This section looks for the share of K replaced by Na that brings the maximum zone-centre vibration frequency of K3AuO (Pm-3m) to 290.84 cm⁻¹ within 4.00 cm⁻¹. Each run is a PBEsol calculation in VASP. Runs can only be done at the following settings: 0, 16.7, 66.7, 83.3 and 100 %.

We start at 66.7 % and get 346.56 cm⁻¹.

We are above the target and do not yet know which way to go, so we also run at 16.7 %. That gives 343.15 cm⁻¹.

We moved in the right direction but are not there yet. The next run, further on at 0 %, gives 288.45 cm⁻¹.

This value is close enough to the target, and we stop after three runs.